A series of PET-OMAD-S calculations in UPET was undertaken to establish the strain along [010] under uniaxial stress at which the uniaxial stress of Mg2PN3 (Cmc2_1) lies within 0.50 GPa of 4.48 GPa. Calculations can be carried out only at the following settings: -2.4, -1.2, +1.2 and +2.4 %.

The initial run was made at −2.4 % and produced −4.47 GPa. The value obtained so far is too low. Since more stretching needs more tensile stress, the next run was made at +1.2 %, which gives 2.30 GPa. A linear estimate from the last two results places the target at about +2.4 %. The run was made at +2.4 %, the closest setting available, and yielded 4.62 GPa. This value agrees with the target of 4.48 GPa within the tolerance, and the search ends here.